The task is to find, among 12 crystals of space group Fm-3m, a crystal whose Debye temperature is 588.4 K. A deviation of 20.0 K is allowed. The calculations use r2SCAN in the unnamed plane-wave code, one crystal after another. Start with what is known. Earlier calculations give the following mean nearest-neighbour distances for the candidates.

```
candidate	mean nearest-neighbour distance (Å)
Ni7Pd	2.51
Ba2AlOsS6	2.57
Rb2SnCl6	2.70
Ba2AlOsO6	2.13
Sr2FeBiO6	2.17
BaSrTi2O6	2.14
Sr2HfGeO6	2.09
Sr2FeRuO6	2.12
LiRePb2O6	2.08
K2TaVO6	2.07
KLaHf2O6	2.22
Ba2AlOsSe6	2.71
```

Among crystals of space group Fm-3m, a larger mean nearest-neighbour distance mostly goes with a lower Debye temperature. This is known from earlier results, and it guides our choice.

Start with Sr2FeBiO6. Its Debye temperature is 478.7 K. The value falls short of the target. Next is K2TaVO6, with a smaller mean nearest-neighbour distance, namely 2.07 Å. The calculation gives 679.1 K. A linear estimate from the last two results gives a mean nearest-neighbour distance of about 2.12 Å. Among the crystals left, Sr2FeRuO6 is nearest, at 2.12 Å. There we get 575.6 K. This crystal is the one we were looking for.